The task is to determine the pressure at which the lattice parameter a of SnTe (rock salt) reaches 6.1867 Å, within 0.0040 Å. This is addressed by calculations with LDA in CP2K. Only the following settings can be evaluated: 0, 0.5, 1, 1.5 and 2 GPa.

A first calculation at 0 GPa yields 6.2487 Å. With the result too high, the next setting is chosen on the side indicated by physics: pressure usually shortens the lattice parameters. The run at 1 GPa returns 6.2083 Å. Drawing a straight line through the two most recent results gives an estimate of about 1.53 GPa. At 1.5 GPa, the nearest setting available, the value is 6.1894 Å. This is within the tolerance of the target, and the search ends.